Finding the pressure at which MnHO2 (P2_1/c) attains a chosen minimum direct gap

The aim here is to find at which pressure the minimum direct gap of MnHO2 (P2_1/c) comes to 1.18 eV, within 0.02 eV. I answer this with r2SCAN calculations in VASP 6.6.1. Calculations can be carried out only at the following settings: 0, 4, 8 and 16 GPa.

The first run, at 0 GPa, gave 1.42 eV. Starting from an extreme setting gave a value that was too high. With every remaining setting on one side, 8 GPa was tried next, and the result was 1.18 eV. This is close enough to 1.18 eV to fall within the tolerance, so no further runs were needed.